Crystals that contain palladium: picking a crystal by its volume per atom

Find one of 9 crystals that contain palladium whose volume per atom is 13.4 Å³, within 0.4 Å³. You compute the candidates one after another using PET-OMat-S in UPET. You start from the known mean atomic masses of the candidates, listed below.

| candidate | structure | mean atomic mass (u) |
|---|---|---|
| CrPdO2 | C2/m | 47.6 |
| BaNiPdAs2 | P2_1/m | 90.5 |
| Pd2Sb2PI | P2_1 | 102.4 |
| Ti2PdPtSi2 | Pmn2_1 | 75.6 |
| FeCo6Pd | Pmm2 | 64.5 |
| Pd4Pt | R-3m | 124.2 |
| Zr4Pd3PtSi3Ge | Pm | 86.3 |
| Zr3Cu4Pd | Im-3m | 79.3 |
| PdF2 | P4_2/mnm | 48.1 |

Earlier results for crystals that contain palladium show that a higher mean atomic mass mostly goes with a larger volume per atom. We use this to choose the next candidate.

1. Zr3Cu4Pd comes first, with a volume per atom of 16.4 Å³.
2. Too high, so you choose FeCo6Pd, whose mean atomic mass is lower at 64.5 u. The calculation gives 11.4 Å³.
3. A linear estimate from the last two results points to a mean atomic mass near 70.4 u. The closest remaining candidate is Ti2PdPtSi2 (75.6 u), which yields 14.9 Å³.

After three runs, the search stops. The results and the search rule put the mean atomic mass of the wanted crystal between 64.5 u and 75.6 u. No untried candidate falls in this window, so the search returns no crystal. Of all results, Ti2PdPtSi2 comes closest, with 14.9 Å³.